Crystals of space group I-42d and the search for a wanted Debye temperature

The task is to find, among 13 crystals of space group I-42d, a crystal with a Debye temperature of 887.62 K within 20.00 K. We use PET-MAD-S 1.6 in UPET and treat the candidates one by one.

The starting point is the mean nearest-neighbour distance of each candidate, which earlier calculations supply as follows.

| candidate | mean nearest-neighbour distance (Å) |
|---|---|
| BeGeAs2 | 2.31 |
| GaCuSe2 | 2.42 |
| CdPbP2 | 2.58 |
| CdSnP2 | 2.54 |
| NaGaS2 | 2.40 |
| CdSnAs2 | 2.64 |
| ScAgS2 | 2.48 |
| CdSnBi2 | 2.91 |
| ZnCdTe2 | 2.70 |
| NaBO2 | 1.68 |
| CdSnSb2 | 2.83 |
| CaLa2Se4 | 2.99 |
| BSi2As | 2.12 |

The choice of the next candidate follows a trend seen in earlier results for crystals of space group I-42d: a larger mean nearest-neighbour distance mostly comes with a lower Debye temperature.

A first calculation, for CaLa2Se4, returns 253.43 K. The value lies below the target. We therefore choose BSi2As, with a smaller mean nearest-neighbour distance of 2.12 Å, and obtain 596.23 K. This result is too low, so we turn to a crystal with a smaller mean nearest-neighbour distance: NaBO2, whose mean nearest-neighbour distance is 1.68 Å. It gives 878.41 K. With this crystal the search reaches its goal. It takes three runs in all.